# Finding among point defects in crystals that contain lithium a crystal with a given maximum gap near the Fermi level

This search looks among 8 point defects in crystals that contain lithium for one whose maximum gap near the Fermi level equals 0.93 eV, within 0.10 eV. Candidates are calculated one after the other with r2SCAN in the unnamed plane-wave code.

The following table gives the change in volume per atom of the candidates, as obtained in earlier calculations.

```
candidate,crystal structure,defect,change in volume (%)
LiNbO2,P6_3/mmc,6.25% Se,6.4
Li2MnN2,P-3m1,12.5% C,1.5
Li2ZrTeO6,R3,"Hg-doped, cell of 40 atoms",4.4
LiAuF6,R-3,"Ni-doped, cell of 32 atoms",-2.5
LiAsSe2,C2/m,"P-doped, cell of 32 atoms",-0.4
NaLiNb2O6,R3,"N-doped, cell of 40 atoms",0.5
LiLa2FeO6,R-3,"F-doped, cell of 40 atoms",0.2
Li2O,Pnma,"Se-doped, cell of 48 atoms",8.0
```

In earlier results for point defects in crystals that contain lithium, the maximum gap near the Fermi level mostly rises with the change in volume per atom, so that a larger change in volume per atom goes with a larger maximum gap near the Fermi level. The candidates are chosen accordingly. For the first candidate, N-doped NaLiNb2O6, the calculation gives 1.45 eV. Because the value is too high, the search turns to F-doped LiLa2FeO6, which has a smaller change in volume per atom (0.2 %). The calculation gives 1.00 eV. This crystal is the one that was looked for, so the search ends here.